### Finding the biaxial strain in the (001) plane that gives NiPdPt2Si4 (Pm) a chosen strain normal to the plane

For NiPdPt2Si4 (Pm), we look for the biaxial strain in the (001) plane that gives a strain normal to the plane of -0.79 % within 0.20 %. The strain normal to the plane is calculated with PBEsol, using VASP 6.6.1. The available settings are -1.5, -0.75, +0.75 and +1.5 %. Values between them cannot be run.

Run 1 is at +1.5 % and gives -1.48 %. At this point the result is too low. It is known that a crystal that is stretched in a plane usually gets thinner across it. Applying this, the next setting is +0.75 %, and the run gives -0.74 %. The value is close enough to the target of -0.79 %, so no further run is needed. Exactly -0.79 % would lie at about +0.801 %, by interpolation between the runs.